Calculations with PET-OMat-S in UPET 0.3.1 were used to determine the pressure at which Al2GaSb3 (P3m1) attains a lattice parameter c of 10.6437 Å, within 0.0100 Å. Within this study, runs can be made at 0, 1, 2, 3 and 4 GPa and at no other setting.

A first calculation at 4 GPa results in 10.5290 Å. At this stage the result was too low. It is known that pressure usually shortens the lattice parameters, so 2 GPa was chosen next, giving 10.6452 Å. Since this result is within the tolerance, no further runs were needed. In total, the search took two runs. The interpolated setting for exactly 10.6437 Å is about 2.03 GPa.